**Finding a crystal with a set volume per atom among crystals of space group P3m1**

Which of these 14 crystals of space group P3m1 has a volume per atom of 19.989 Å³, to within 0.700 Å³? We work through them one at a time with LDA in SIESTA 5.4.2.

Below is the mean atomic mass of each candidate, known before the search starts.

| candidate | mean atomic mass (u) |
|---|---|
| MnHgTeSe | 115.5 |
| MgCd2NiO4 | 46.5 |
| Ge5Sn2Pb | 101.0 |
| ZrSi3C4 | 27.9 |
| GaGe2SbTe5 | 108.3 |
| Ti2TeS3 | 53.3 |
| In2CS | 68.4 |
| YAl5N6 | 25.7 |
| Ir2TeSe3 | 124.8 |
| Y3Al2InN6 | 43.3 |
| TiSiC2 | 25.0 |
| ZnHgTeS | 106.4 |
| NbMoN | 67.6 |
| Ge2BiSbTe5 | 123.8 |

Earlier results tell us that for crystals of space group P3m1, the volume per atom is mostly larger when the mean atomic mass is higher. That guides the choice here.

First up is Ge2BiSbTe5, with a result of 29.100 Å³.

Above target, so we go to In2CS, whose mean atomic mass is lower at 68.4 u. Result: 20.279 Å³.

This is close enough to the target of 19.989 Å³, and the search ends with this crystal after two runs.